A numerical search through crystals that contain niobium for a wanted density

The question is which of 11 crystals that contain niobium has a density of 6.548 g/cm³, within 0.100 g/cm³. I calculate the density for one candidate at a time with PET-OMat-S in UPET.

The candidates and their known mean atomic masses:

| candidate | mean atomic mass (u) |
|---|---|
| Ti2Nb2CN3 (Cmmm) | 41.9 |
| NbFePb2O6 (P4/mmm) | 65.9 |
| NbRu2 (cubic Laves) | 98.3 |
| NbBiO4 (P-4m2) | 61.0 |
| NbW2Mo (P4mm) | 139.1 |
| NbMoSiC (P3m1) | 57.2 |
| Ta2NbWO8 (C2/m) | 63.9 |
| HfNbO4 (P2_1) | 55.9 |
| TiTaNbN3 (Imm2) | 60.6 |
| TaNbMo2C2 (P3m1) | 81.6 |
| Nb2CN (P4/mmm) | 53.0 |

Earlier results for crystals that contain niobium show that those with a higher mean atomic mass mostly have a higher density. I use this to guide the choice of the next candidate. I begin with NbBiO4 and obtain a density of 7.883 g/cm³. The value is above the target. I move to Ti2Nb2CN3, whose mean atomic mass is lower (41.9 u), and obtain 6.601 g/cm³. At 6.601 g/cm³, Ti2Nb2CN3 meets the target of 6.548 g/cm³. I needed two runs.